## Finding the biaxial strain in the (0001) plane that gives SnSb2Te4 (R-3m) a target in-plane stress

I look for the biaxial strain in the (0001) plane at which the in-plane stress of SnSb2Te4 (R-3m) comes to 0.506 GPa, within 0.100 GPa, using rev-vdW-DF2 in VASP. Only the settings -1.6, -0.8, +0.8 and +1.6 % can be calculated here.

The first run, at −1.6 %, gives −1.109 GPa.

The last result was too low. Since more stretching needs more tensile stress, the target lies toward +0.8 %, and that run gave 0.497 GPa.

This falls within the tolerance, so I ended the search.